For SiO2 (rutile), the uniaxial stress is to be brought to 10.16 GPa, within 1.00 GPa, by varying the strain along [110] under uniaxial stress. Calculations with PET-MAD-S 1.6 in UPET supply the values. Results can be obtained at -2, -1, +1 and +2 %, but not at intermediate settings.

The first run, at +1 %, gives 5.37 GPa. The current result is too low, and more stretching needs more tensile stress. This points to +2 % as the next setting. The run there gives 10.15 GPa. The search ends here, after two runs. The result is within the tolerance.